The question here is the strain along [001] under uniaxial stress at which the density of states near the Fermi level of Fe5Co2Ni2Pd (P4/mmm) comes to 1.17 states/eV per atom, within 0.01 states/eV per atom. It is answered by calculations with PBE in VASP 6.6.1. Calculations can be done at -1.5, -0.75, 0, +0.75 and +1.5 % and at no other setting.

At 0 %, the first run gives 1.15 states/eV per atom. This is too low, and one run does not show which way to go, so a second run is made at -0.75 %. It gives 1.13 states/eV per atom. The last two runs, joined by a straight line, point to about +0.75 %. At +0.75 %, the nearest setting available, the result is 1.17 states/eV per atom. This is within the tolerance, and the search ends.

All runs described in this section are collected in the following table in the order they were carried out.

```json
[
  {"strain (%)": 0, "DOS within 0.2 eV of the Fermi level (states/eV per atom)": 1.15},
  {"strain (%)": -0.75, "DOS within 0.2 eV of the Fermi level (states/eV per atom)": 1.13},
  {"strain (%)": 0.75, "DOS within 0.2 eV of the Fermi level (states/eV per atom)": 1.17}
]
```